Crystals of two elements with a chosen electronic permittivity

Here we look for a crystal among 9 crystals of two elements with an electronic permittivity of 2.59, within 0.20, calculating the electronic permittivity with r2SCAN in the unnamed code candidate by candidate.

Earlier calculations already give the band gap for every candidate, as listed here.

```
candidate    structure  band gap (eV)
ZnTe               R3m            1.8
NaI          rock salt            4.4
MgF2          fluorite            7.3
Ge3N4            Fd-3m            2.7
SrF2             P-62m            7.7
Lu2S3             R-3c            2.9
TiO2              Pbca            2.7
BN         zinc blende            5.0
GaN          rock salt            1.2
```

As a guide, earlier results show that crystals of two elements with a larger band gap mostly have a lower electronic permittivity.

1. The first candidate is TiO2, and its electronic permittivity comes out as 6.36.
2. That is above the target. Next comes MgF2, with a larger band gap of 7.3 eV, and it gives 2.06.
3. That is below the target. Next comes BN, with a smaller band gap of 5.0 eV, and it gives 4.46.

Here the search comes to an end. Going by the rule that guided it and the results in hand, the crystal being sought would have a band gap between 5.0 eV and 7.3 eV. None of the candidates still untried falls there. For reference, the closest result was 2.06, obtained for MgF2.